The thickness of a film with (100) faces at which LiBeAs (P4/nmm) reaches a given ionisation energy

To find the thickness of a film with (100) faces at which LiBeAs (P4/nmm) has an ionisation energy of 4.530 eV (within 0.002 eV), calculations were run with HSE06 using VASP. All crystal structures in this set come from an earlier relaxation with PBEsol. The data set contains runs for 3.7, 7.5, 11.2 and 14.9 Å, and for no other settings.

The first setting tried is 11.2 Å, and the result is 4.524 eV. The value is below the target, and a single run does not show the direction to take. A second run at 7.5 Å gives 4.465 eV.

This step went the wrong way. Trying 14.9 Å, on the other side, gives 4.529 eV. This is within the tolerance, and the search ends after three runs.

The following table gives each of these runs in turn, in the same order as they were carried out.

```
thickness (Å)  ionisation energy (eV)
11.2                            4.524
7.5                             4.465
14.9                            4.529
```